From a set of 12 crystals that contain vanadium, a crystal with a density of states near the Fermi level of 0.464 states/eV per atom (tolerance 0.040 states/eV per atom) is sought. The calculations are carried out with LDA in VASP 6.6.1, for one candidate at a time. The crystal structures had been relaxed with PBEsol before these calculations were performed. The values of the mean atomic mass, known beforehand for all candidates, are given in the table below.

| candidate | structure | mean atomic mass (u) |
|---|---|---|
| HfV4N5 | Immm | 45.23 |
| TaVSe5 | I4mm | 89.54 |
| V4Ni4N | Imm2 | 50.28 |
| VBO3 | R-3c | 21.95 |
| ZrV4N5 | R-3m | 36.50 |
| TaV2 | cubic Laves | 94.28 |
| TiVS2 | Pmc2_1 | 40.73 |
| KVCuN2 | P-4m2 | 36.32 |
| HfVSiC | R3m | 67.38 |
| ScZrVMn | Pmmm | 60.52 |
| TiTaVC3 | Imm2 | 52.63 |
| Hf3V2 | P3m1 | 127.47 |

In earlier results for crystals that contain vanadium, those with a higher mean atomic mass have, for the most part, a higher density of states near the Fermi level. The selection of candidates takes this into account.

1. Calculated first, TiVS2 gives a density of states near the Fermi level of 0.609 states/eV per atom.
2. Too high, so KVCuN2 is tried next, with a lower mean atomic mass of 36.32 u. Its result is 0.479 states/eV per atom.

The deviation from the target is within the tolerance, which identifies this crystal as the one sought.